Which of 15 crystals that contain aluminium has an effective electron mass of 0.278 mₑ, within 0.020 mₑ? The effective electron mass is calculated with optB88-vdW in CP2K, one candidate at a time. The geometries had been relaxed with PBEsol before the present calculations.

Previous calculations provide the following band gap for the candidates.

| candidate | band gap (eV) |
|---|---|
| GaAlAs2 (P-4m2) | 1.036 |
| Sc3Al2BN6 (Cm) | 2.255 |
| AlGa4As3P2 (R3m) | 0.809 |
| Al5InAs6 (P31m) | 1.575 |
| YAlGa2N4 (R3m) | 0.868 |
| Al2GaAs3 (Imm2) | 1.365 |
| Sc2AlN3 (I4/mmm) | 0.301 |
| Al2In3BN6 (Cm) | 1.024 |
| AlN (wurtzite) | 4.430 |
| Al6GaBN8 (Pm) | 3.891 |
| Li2AlGaTe4 (I-4) | 1.848 |
| Al5InSb6 (P31m) | 0.978 |
| Al2GaInBN5 (R3m) | 1.140 |
| Sc2AlIn2N5 (Imm2) | 1.488 |
| LiAlO2 (P4_12_12) | 4.811 |

For crystals that contain aluminium, earlier results link a larger band gap to a larger effective electron mass in most cases. Candidates are chosen with this in mind. Run 1: Sc2AlIn2N5, with an effective electron mass of 0.389 mₑ. The value is too high. The candidate AlGa4As3P2 has a smaller band gap, 0.809 eV, and its result is 0.077 mₑ. A straight line through the two latest results gives a band gap of about 1.246 eV. Al2GaInBN5 comes nearest with 1.140 eV, and its result is 0.290 mₑ. This matches 0.278 mₑ within the tolerance. The search ends here.